**Searching among crystals of 5 elements for a target mean nearest-neighbour distance**

The question is which of 16 crystals of 5 elements reaches a mean nearest-neighbour distance of 1.860 Å, to within 0.040 Å. Each candidate is calculated in turn using r2SCAN in VASP 6.6.1.

Below, the table lists the mean atomic mass of each candidate, which is already known.

```
candidate,structure,mean atomic mass (u)
Ca2Ag3AuSi2S8,P2,57
SrMgZrVO6,F-43m,35
Cs2SnPbBrCl5,I4mm,85
CsKLaAgCl6,F-43m,63
Mg3CdSi2Ge2N8,P1,31
LaTiAlPbO6,F-43m,52
Mg2Ge2SbAs2P,C2,62
Cd2Hg2TeSeS2,Amm2,112
Mg4Zn2CoNiF16,P-1,27
Al2GaInAs2P2,Cm,56
Ba2NaLiPd2H6,P-3m1,44
RbKInCuCl6,F-43m,52
Ba3Ca3InBiO2,P-4m2,89
Ga2Cd4AgAuO8,C2,64
ZnCd3Si2Ge2O12,P1,40
Zr2Hf2TaNbN6,Amm2,75
```

The choice was guided by earlier results for crystals of 5 elements, among which those with a higher mean atomic mass mostly also have a larger mean nearest-neighbour distance.

1. The first calculation, for Al2GaInAs2P2, gives 2.431 Å.
2. Since the value is too high, the next candidate is Mg3CdSi2Ge2N8, with a lower mean atomic mass of 31 u. Its result is 1.861 Å.

This crystal meets the target within the tolerance, which ended the search after two runs.